## A search among indium-doped crystals for a target substitution energy

Calculations with PBEsol in VASP 6.6.1 are used to find, among 11 indium-doped crystals, a crystal with a substitution energy of 2.4 eV, within 0.1 eV. The candidates are treated one at a time.

For each candidate, the distance to the site's neighbours has been determined in previous calculations, as summarised in the table below.

```
candidate,crystal structure,defect,mean distance to neighbours (Å)
Hg2TeS,R3m,"In-doped, cell of 28 atoms",2.705
SiGe2Sn,R3m,"In-doped, cell of 28 atoms",2.575
Sc2CdO4,R3m,"In-doped, cell of 28 atoms",2.155
SnGeSiC,R3m,"In-doped, cell of 28 atoms",2.186
SnO2,P4_2/mnm,"In-doped, cell of 24 atoms",2.142
ZrHfO4,Pban,"In-doped, cell of 24 atoms",2.108
CdSnAs2,R-3m,"In-doped, cell of 28 atoms",2.819
Li2Si,R-3m,"In-doped, cell of 24 atoms",2.506
GaAlAs2,P-4m2,"In-doped, cell of 32 atoms",2.604
SnPb3S4,P4/mmm,"In-doped, cell of 32 atoms",2.896
TaSn3Se8,–,"In-doped, sheet, cell of 24 atoms",2.767
```

The choice of candidates draws on earlier results for indium-doped crystals, which indicate that a larger distance to the site's neighbours mostly goes together with a lower substitution energy.

Starting with In-doped SnPb3S4, the calculated substitution energy is 0.3 eV. The result is below the target, which points to a crystal with a smaller distance to the site's neighbours. For In-doped GaAlAs2, with a distance to the site's neighbours of 2.604 Å, the value obtained is 0.3 eV. This value is too low, so a crystal with a smaller distance to the site's neighbours is considered next: In-doped Li2Si, whose distance to the site's neighbours is 2.506 Å. It gives 0.4 eV. To raise the result, a candidate with a smaller distance to the site's neighbours is selected, namely In-doped SnGeSiC (2.186 Å). It yields 1.6 eV. Since the result falls short of the target, the next candidate is chosen with a smaller distance to the site's neighbours. This is In-doped SnO2, with a distance to the site's neighbours of 2.142 Å, and its calculation yields 2.4 eV. The result matches the target of 2.4 eV within the tolerance, so this crystal is identified as the one sought.